### Ge (P6_3/mmc): finding the pressure for a given volume per atom

Target: a volume per atom of 22.487 Å³ for Ge (P6_3/mmc), within 0.070 Å³. Variable: pressure. Method: PET-MAD-S 1.6 in UPET. Runs can be made only at 0, 1.5, 3 and 4.5 GPa. Settings in between cannot be run.

A first calculation at 4.5 GPa yields 21.613 Å³.

Because pressure lowers the volume per atom and the current value is too low, the next setting to try is 3 GPa. This yields 22.025 Å³.

From the last two runs, a straight line puts the target at about 1.3 GPa. At 1.5 GPa the value is 22.491 Å³.

The target was 22.487 Å³. This result is within the tolerance, so the search ends.

All runs are collected below. They appear in the order in which they were made.

<table>
<tr><th>pressure (GPa)</th><th>volume per atom (Å³)</th></tr>
<tr><td>4.5</td><td>21.613</td></tr>
<tr><td>3</td><td>22.025</td></tr>
<tr><td>1.5</td><td>22.491</td></tr>
</table>